## How the pressure was adjusted to set the minimum direct gap of InSb (zinc blende)

For InSb (zinc blende), we looked for the pressure at which the minimum direct gap was 0.69 eV, give or take 0.02 eV. We ran HSE06 in VASP at one setting after another. The structures used here came from an earlier relaxation with r2SCAN. We could only run calculations at 0, 1, 2 and 3 GPa, so we limited the search to these settings.

We began with a run at 0 GPa, which gave 0.29 eV. We had started at one end of the range, and the result there was already too low. Because no setting lay further out on that side, the search could only continue in the other direction. The next run used 2 GPa and returned 0.57 eV.

A linear estimate from the last two runs put the target near 2.9 GPa. We used 3 GPa, the closest setting we could take, and obtained 0.69 eV. The value lay within the tolerance, and the search was complete after three runs.